### Band gap as a selection criterion for crystals of four elements

A band gap of 3.977 eV, within 0.100 eV, is the target of this search among 13 crystals of four elements. For each candidate, the band gap is obtained from a separate HSE06 calculation in VASP 6.6.1. Relaxed structures from PBEsol served as input for the calculations reported here. The mean atomic mass of each candidate is already known and is listed in the following table.

| candidate | mean atomic mass (u) |
|---|---|
| Mg4HgSe4S (R3m) | 64.6 |
| YInTeSe (R3m) | 102.6 |
| Sc2AlGaN4 (P4/mmm) | 30.3 |
| Ce2AsICl2 (P4mm) | 92.2 |
| Mg4TiSiO8 (P3m1) | 21.5 |
| HfTiSn2O6 (P4/mmm) | 56.0 |
| Sr2HfTiO6 (Pmm2) | 49.8 |
| Cs2SnI5Br (I4mm) | 122.1 |
| Zn2HgTe2Se (I-4m2) | 110.9 |
| MgPb4Te3Se2 (I-4m2) | 139.4 |
| Ga4InSb3As2 (I-4m2) | 90.9 |
| MgCd3Se2S2 (Amm2) | 72.9 |
| KLaTi2O6 (Amm2) | 37.0 |

For crystals of four elements, it is known from earlier results that a higher mean atomic mass is mostly accompanied by a smaller band gap. This trend is used to select the next candidate. The search starts with Ce2AsICl2, which gives 0.000 eV. The last result falls short of the target. A candidate with a lower mean atomic mass is therefore calculated: Mg4TiSiO8 (21.5 u), which yields 6.312 eV. Drawing a straight line through the last two points, the target should sit near a mean atomic mass of 47.7 u. Sr2HfTiO6 is nearest among those left, with 49.8 u, and comes out at 3.925 eV. This is within the tolerance around the target of 3.977 eV, so this crystal is the one sought. The search is ended after three runs.